Using GPAW with LDA, we calculate the band gap of one candidate at a time until one of the 12 crystals of three elements comes within 0.200 eV of 1.650 eV. Keep in mind that the structures were not relaxed with the same method: the relaxation was done with PBEsol. To guide the search we use the mean atomic mass, already known for each candidate and listed below.

| candidate | structure | mean atomic mass (u) |
|---|---|---|
| NbBO4 | I4_1/amd | 27.95 |
| Al2CoPt3 | P4mm | 116.36 |
| Al2SeS | Pmn2_1 | 41.25 |
| Hf2N2O | I4/mmm | 80.20 |
| GaBP2 | R3m | 35.62 |
| Zn3HgTe4 | P-43m | 113.39 |
| YCo3Ir2 | P6/mmm | 108.36 |
| ZrHfO4 | I4_1/a | 55.62 |
| ZrSi3O8 | P3 | 25.29 |
| ScAlO3 | R3c | 23.99 |
| InAu2Sb | Pmmn | 157.63 |
| Nb3AsP2 | Cm | 69.26 |

Earlier results for crystals of three elements show that those with a higher mean atomic mass mostly have a smaller band gap. We use this to guide the choice. Our first calculation is for Nb3AsP2, with a result of 0.000 eV. We fell short, so next comes NbBO4, whose mean atomic mass of 27.95 u is lower. Its result is 2.737 eV. A straight line through the last two results puts the target at a mean atomic mass of about 44.36 u. Of the candidates left, Al2SeS comes nearest, with 41.25 u, and it gives 1.660 eV. This crystal meets the target of 1.650 eV within the tolerance, so it is the one we were looking for. The search took three runs.